Aim: find among 12 crystals of space group P4/mmm one whose transverse speed of sound is 1.942 km/s, within 0.100 km/s. Candidates are run one by one with PBEsol in VASP. The volume per atom of each candidate is known from earlier calculations:

```
candidate  volume per atom (Å³)
HfVCN                    10.437
SrCrO2                   13.248
NaBi                     27.795
RbKBr2                   37.861
Ba2SnPbO6                14.961
PtIr                     14.543
RbLaSn2O6                13.560
BaNaTi2O6                12.046
Na2IF                    25.288
K2PdBr4                  33.130
Sr2HfTaO6                13.371
TaRh2Ir                  14.376
```

Previous results suggest that, for crystals of space group P4/mmm, the transverse speed of sound is mostly lower where the volume per atom is larger. Candidates are picked with this in mind. Starting with HfVCN: 4.315 km/s. Too high. Moving to a larger volume per atom, we try K2PdBr4 (33.130 Å³), which gives 1.394 km/s. On a straight line through the last two results, the target would lie at a volume per atom of roughly 28.873 Å³. Among the remaining candidates NaBi comes closest, with 27.795 Å³. It gives 1.572 km/s. The last two results, joined by a straight line, point to a volume per atom of about 16.705 Å³. Running Ba2SnPbO6 (14.961 Å³), the nearest remaining, gives 3.201 km/s. Linear estimate from the last two results: a volume per atom of about 24.880 Å³. The closest remaining candidate is Na2IF, at 25.288 Å³, which gives 1.905 km/s. That is the one. Five runs in all.